Task: find the biaxial strain in the (0001) plane that gives Ti2PBr (P-6m2) a Fermi velocity of 1.97 ×10⁵ m/s, within 0.02 ×10⁵ m/s. The answer comes from PBE calculations done in VASP. A run can be set up at -1, 0, +1 and +2 %, but not at any other setting.

Starting at −1 %, the calculation gives 2.40 ×10⁵ m/s.

The result of the first run, taken at an end of the available settings, is too high. This leaves the settings on one side only. With +1 %, the calculation gives 2.08 ×10⁵ m/s.

By a linear estimate from the last two runs, the target lies at about +1.7 %. The next run uses the nearest setting, +2 %, and gives 1.96 ×10⁵ m/s.

That lies within the tolerance around the target of 1.97 ×10⁵ m/s. The search stops here.